# Finding a crystal with a chosen mean nearest-neighbour distance among crystals of two elements

We want a crystal with a mean nearest-neighbour distance of 2.44 Å, give or take 0.05 Å, from a set of 12 crystals of two elements. Each candidate gets its own PBE+D4 calculation in VASP 6.6.1.

For guidance, here is the known mean atomic mass of each candidate.

```
candidate,structure,mean atomic mass (u)
CsI,rock salt,129.9
MgI2,R-3m,92.7
ZnTe,zinc blende,96.5
ZnSe,zinc blende,72.2
BiSb,rock salt,165.4
HgTe,P3_221,164.1
SiC,WC type,20.0
BeTe,zinc blende,68.3
YbC6,P6_3/mmc,35.0
CdSe,zinc blende,95.7
LiZn,Fd-3m,36.2
SiC,zinc blende,20.0
```

For crystals of two elements, the mean atomic mass and the mean nearest-neighbour distance have mostly risen together in earlier results. So we pick candidates with that in mind.

For CdSe, the first candidate, the calculation gives 2.65 Å.

The last result sits above the target. Next comes ZnSe, with its lower mean atomic mass of 72.2 u, and it gives 2.45 Å.

Found it after two runs. The search ends.